**Matching a target minimum direct gap within crystals of two elements**

Among 13 crystals of two elements, you look for a minimum direct gap of 3.7 eV, with a tolerance of 0.1 eV. The calculations run one by one in GPAW with local orbitals with LDA. All calculations use geometries relaxed beforehand with PBE+D3(BJ). For each candidate you already know the mean atomic mass, as listed here.

| candidate | structure | mean atomic mass (u) |
|---|---|---|
| Bi2Te3 | R-3m | 160.2 |
| SeF4 | P2_12_12_1 | 31.0 |
| GaSe | P-6m2 | 74.3 |
| GaS | P6_3/mmc | 50.9 |
| GaSe | P6_3/mmc | 74.3 |
| CdCl2 | CdI2 type | 61.1 |
| HfS2 | CdI2 type | 80.9 |
| TeF4 | P2_12_12_1 | 40.7 |
| As2Se3 | P2_1/c | 77.4 |
| InSe | P6_3/mmc | 96.9 |
| HC | P-3m1 | 6.5 |
| ZrBr4 | P2/c | 82.2 |
| CdCl2 | fluorite | 61.1 |

The choice follows a trend from earlier results for crystals of two elements. Where the mean atomic mass is higher, the minimum direct gap is mostly smaller.

The first candidate is CdCl2 (fluorite), and its minimum direct gap comes out as 2.1 eV.

The value is too low. Next is SeF4, whose mean atomic mass of 31.0 u is lower, and the result is 4.0 eV.

A straight line through the two latest results reaches the target at a mean atomic mass of about 35.8 u. The best match left is TeF4 (40.7 u), and it yields 3.7 eV.

That matches the target of 3.7 eV, and the search ends after three runs.